Among 12 crystals of space group P4/nmm, a crystal with a bulk modulus of 95.23 GPa, within 5.00 GPa, was sought by calculating the bulk modulus of one candidate after another with MACE-MPA-0 in MACE.

The volume per atom of each candidate is known from earlier calculations and is listed in the following table.

| candidate | volume per atom (Å³) |
|---|---|
| SrLi2TaNbO7 | 12.41 |
| NaMnP | 17.09 |
| La4BiSbO4 | 23.22 |
| NbAu | 18.27 |
| MgSnP | 22.85 |
| Cu2AuPdSn2 | 18.05 |
| FeAgAs | 15.43 |
| KLaHfO4 | 16.16 |
| VMnP | 11.78 |
| BaSrScNbO6 | 14.21 |
| NbMo | 16.84 |
| BaSrTiNbO6 | 13.39 |

Among crystals of space group P4/nmm, a larger volume per atom has in earlier results mostly gone with a lower bulk modulus, which served as a guide in choosing the next candidate.

The first candidate is BaSrScNbO6, whose bulk modulus comes out as 144.29 GPa.

Too high a value calls for a larger volume per atom, so NaMnP, with 17.09 Å³, follows and gives 38.13 GPa.

Drawing a straight line through the last two points suggests a volume per atom of roughly 15.54 Å³, and FeAgAs, at 15.43 Å³, is the closest candidate left. Its value is 109.83 GPa.

From the last two results, a linear estimate points to a volume per atom of about 15.77 Å³. Among the crystals not yet calculated, KLaHfO4 lies nearest, at 16.16 Å³, and gives 77.59 GPa.

The search ended without a match. Taken together, the results and the rule that guided the search place the sought crystal at a volume per atom between 15.43 Å³ and 16.16 Å³, yet none of the remaining candidates falls within that interval. The closest value obtained was that of FeAgAs, at 109.83 GPa.